## Finding the biaxial strain in the (110) plane that gives Ba2ZrTiO6 (P4mm) the volume per atom we want

We now use UPET and PET-OMAD-S to find out at what biaxial strain in the (110) plane the volume per atom of Ba2ZrTiO6 (P4mm) comes to 13.36 Å³, allowing a tolerance of 0.03 Å³. Runs are possible at -3, -2, -1 and 0 %, and at no other settings in between or beyond these.

A first run at 0 % returns 13.73 Å³. With the value currently too high, we can use the fact that stretching a crystal usually gives it more volume. This points us to −2 %, which gives 13.35 Å³. The result is close enough to the target value of 13.36 Å³, so no further runs are needed.